### Tuning the volume per atom of OsTcO6 (P4/mmm) through the strain along [001] under uniaxial stress

In this example we search for a value of the strain along [001] under uniaxial stress. At that value, the volume per atom of OsTcO6 (P4/mmm) should be 13.08 Å³, give or take 0.01 Å³. We use PBEsol in Quantum ESPRESSO for every run. Keep in mind that only a few settings are available. They are 0, +0.5, +1 and +1.5 %.

The first run is at 0 %. It gives 12.97 Å³.

The current value is too low. Here the physics helps, since stretching a crystal usually gives it more volume. The next setting is therefore +1 %. It gives 13.08 Å³. +1 % is the answer. It gives 13.08 Å³, which meets the target of 13.08 Å³. This took two runs.